Worked exercise: setting the density of SiGe3 (R3m) through the biaxial strain in the (0001) plane

Task: find the biaxial strain in the (0001) plane that gave SiGe3 (R3m) a density of 4.771 g/cm³, to within 0.008 g/cm³. The calculations were done with PBEsol in GPAW. Runs could be carried out only at -2.25, -1.5, -0.75 and 0 %, so the search was restricted to these settings.

The search started with a run at −1.5 %, which gave 4.714 g/cm³. At this stage the value was too low. It is known that stretching a crystal usually lowers its density. The search therefore continued with −2.25 %, and the result was 4.771 g/cm³. The value was within the tolerance of the target, which ended the search.